Here we have 11 films with (001) faces, and we want the one whose ionisation energy is 6.09 eV, give or take 0.20 eV. The ionisation energy of each candidate gets calculated with r2SCAN in VASP 6.6.1, one after the other. Earlier calculations have the band gap for all the candidates, listed below.

\begin{tabular}{lrrr}
\hline
candidate & crystal structure & film & band gap (eV) \\
\hline
ThGeO4(001) & I4\_1/a & 8.6 Å & 4.5 \\
CdO(001) & P4\_2/mnm & 3.6 Å & 1.6 \\
AgPbAsS3(001) & P2\_1/c & 3.6 Å & 1.7 \\
MgGeO2(001) & Pnma & 5.0 Å & 3.3 \\
NaReO4(001) & I4\_1/a & 5.8 Å & 4.1 \\
Si(001) & Ia-3 & 10.0 Å, H-capped & 0.6 \\
BaO(001) & rock salt & 8.2 Å & 2.4 \\
Sc2AlN3(001) & C2/m & 17.7 Å & 1.0 \\
SrCaTe2(001) & – & 13 Å, Ca at the surface & 2.3 \\
Li2TiF6(001) & P4\_2/mnm & 9.1 Å & 5.2 \\
CaSe(001) & rock salt & 11.8 Å & 2.7 \\
\hline
\end{tabular}

Earlier results for films with (001) faces show that those with a larger band gap mostly have a higher ionisation energy, so we use that to choose.

Our first calculation is for SrCaTe2(001), which comes to 5.12 eV. The result lies below the target. The next candidate therefore has a larger band gap, namely MgGeO2(001) at 3.3 eV, and gives 6.23 eV. Here we have it: this crystal is the one we wanted.